Using tblite with GFN1-xTB, we search for the strain along [001] under uniaxial stress at which ZrTi7N8 (P2/m) reaches a volume per atom of 9.292 Å³, within 0.010 Å³. Calculations are available only at the following settings: 0, +1.2, +2.4 and +3.6 %.

The search begins at 0 %, where the result is 9.214 Å³.
The value so far is too low. Since stretching a crystal usually gives it more volume, the next setting should lie on the side this indicates, so we try +1.2 %. It gives 9.263 Å³.
A straight line through the last two runs reaches the target at about +1.9 %. The nearest available setting is +2.4 %, which gives 9.313 Å³.
The target of 9.292 Å³ lies between the results for +1.2 % and +2.4 %, which are neighbouring settings, but neither result is within the tolerance. The closer of the two is +2.4 %, at 9.313 Å³. A straight line between the two results reaches the target at about +1.9 %.